### Finding the pressure that gives Na2AsPH8O10 (Pm) a chosen band gap

For Na2AsPH8O10 (Pm), we look for the pressure that gives a band gap of 4.371 eV (within 0.007 eV). Calculations with PBEsol in VASP will tell us. The available settings are 0, 3, 6 and 9 GPa. No values in between can be computed here.

Our starting point is 0 GPa. There the value is 4.296 eV.

The first run sat at the edge of the available settings. Its result was too low, so every remaining candidate lies on one side. We try 3 GPa and get 4.368 eV.

That meets the tolerance. No further runs are needed.